We want to find the strain along the line at right angles to a shortest lattice vector under uniaxial stress at which VS2 (single layer) has a maximum zone-centre phonon frequency without LO shift of 458 cm⁻¹, within 1 cm⁻¹. To find it, we use calculations with LDA, carried out in GPAW 26.7.0. Calculations are available only at the following settings: 0, +0.75, +1.5 and +3 %.

At 0 %, the first calculation gives 461 cm⁻¹. Since the first run already sat at one end of the range of settings and its value was too high, the remaining candidates all lie on one side of it. Of these, +1.5 % comes next, and it gives 454 cm⁻¹. A linear estimate from the last two runs puts the target at about +0.64 %. The nearest setting we can use is +0.75 %, and it gives 458 cm⁻¹. With this, the target of 458 cm⁻¹ is met within the tolerance, and the search is complete.

To summarize, the table that follows gives each run in turn, in the order in which they were made.

| strain (%) | max. phonon at Γ, no LO shift (cm⁻¹) |
|---|---|
| 0 | 461 |
| 1.5 | 454 |
| 0.75 | 458 |